The problem is to find the uniaxial strain along z at which the shortest interatomic distance of CdS (wurtzite) reaches 2.482 Å, within 0.001 Å. Calculations with LDA in the unnamed plane-wave code are used to answer it. The admissible settings for a run are -3, -2.4, -1.8, -1.2, -0.6 and 0 %. No other values can be treated.

Starting at -3 %, we obtain 2.468 Å. Because stretching a crystal usually moves its atoms apart, a result that is too low tells us on which side of the current setting to look. The next run uses -1.8 % and yields 2.478 Å.

A linear estimate from the last two results places the target near -1.32 %. We therefore run at -1.2 %, the nearest setting available, and obtain 2.482 Å. This value is close enough to 2.482 Å, and the search is complete after three runs.